The strain along [0001] under uniaxial stress at which the band gap of SiGe (R-3m) attains 0.265 eV, within 0.007 eV, was located by means of LDA calculations in PySCF 2.15.1. Runs are available at 0, +0.5, +1 and +1.5 % and at no other settings.

The first run was performed at 0 % and gave 0.402 eV. An extreme setting was used for the first run, and its value exceeded the target. The remaining candidates therefore all lay to one side of it. Moving to +0.5 % gave 0.355 eV. The last two results, joined by a straight line, point to about +1.46 %. A calculation at the nearest available setting, +1.5 %, gave 0.263 eV. With this value inside the tolerance, the search was concluded.